To find which of 10 crystals that contain oxygen reaches a minimum direct gap of 3.428 eV (within 0.100 eV), candidates were run one by one with r2SCAN in the unnamed plane-wave code. The table below lists the formation energy of each candidate, taken from earlier calculations.

| candidate | structure | formation energy (eV/atom) |
|---|---|---|
| Ba4Zr3SnO12 | P4/mmm | -3.320 |
| ZnMoO4 | P2/c | -1.983 |
| K2TaBiO6 | Fm-3m | -2.075 |
| MgZn3O4 | P4/mmm | -1.892 |
| BaWO4 | I4_1/a | -2.876 |
| Ba2SnO4 | Pnma | -2.460 |
| LaScO3 | I4/mcm | -3.793 |
| Ba3MgNb2O9 | P-3m1 | -3.216 |
| Rb2TaNbO6 | P4/mmm | -2.754 |
| Lu2Si2O7 | P2_1/m | -3.465 |

Earlier results for crystals that contain oxygen show that those with a higher formation energy mostly have a smaller minimum direct gap. This guides the choice of candidates.

First up is ZnMoO4, at 2.563 eV.

That is too low, so a crystal with a lower formation energy is next: Ba2SnO4, with a formation energy of -2.460 eV/atom. It gives 3.521 eV.

Since this crystal fits, the search stops after two runs.